Adjusting biaxial strain in the (100) plane to reach a chosen density in CsPbIBr2 (P4/mmm)

The aim of this search is to find the biaxial strain in the (100) plane at which the density of CsPbIBr2 (P4/mmm) reaches 4.67 g/cm³, within 0.01 g/cm³. Each setting is checked by a calculation with PBE+D3 in CP2K. No runs can be made between the listed settings, which are -0.8, 0, +0.8 and +1.6 %.

The search begins at +0.8 %, where the calculation gives 4.55 g/cm³. The latest result is too low. The next setting is taken from the side indicated by the fact that stretching a crystal usually lowers its density, so the search proceeds to 0 %, where the value is 4.61 g/cm³. A straight line through the last two runs reaches the target at about −0.80 %. The nearest available setting is −0.8 %, which gives 4.67 g/cm³. The result is within the tolerance, so the workflow accepts it and stops the search.